How to screen crystals of three elements for a target band gap

In this example, the question is which of 14 crystals of three elements has a band gap of 9.13 eV, within 0.20 eV. We calculate the band gap for one candidate at a time, using PBE0@PBE in GPAW. Before these calculations, the crystal structures had been relaxed with PBE.

We already know the mean atomic mass of all candidates. It is listed below.

| candidate | mean atomic mass (u) |
|---|---|
| GeSnO3 (Amm2) | 47.9 |
| Cd4TeSe3 (P-43m) | 101.8 |
| Si2GeN4 (P2_1/m) | 26.4 |
| GeSn3O8 (Pmmm) | 46.4 |
| NaBiF4 (R-3m) | 51.3 |
| YAlO3 (Imma) | 32.8 |
| SiCO4 (C222_1) | 17.3 |
| TlReS4 (I4_1/amd) | 86.5 |
| Cs2SnI6 (Fm-3m) | 127.3 |
| Mg2Al2O5 (P-1) | 20.3 |
| SnSiO4 (I-4) | 35.1 |
| Y4P3F3 (P2/m) | 50.6 |
| SrMoO4 (I4_1/a) | 41.3 |
| YNbO4 (Cmmm) | 41.0 |

Here a trend helps: among crystals of three elements, a higher mean atomic mass mostly goes with a smaller band gap, according to earlier results. This guides which candidate to try next.

1. We begin with SrMoO4. Its calculated band gap is 6.27 eV.
2. Because the result is too low, we choose SiCO4, whose mean atomic mass of 17.3 u is lower. Its result is 9.06 eV.

This crystal matches the target, which ends the search after two runs.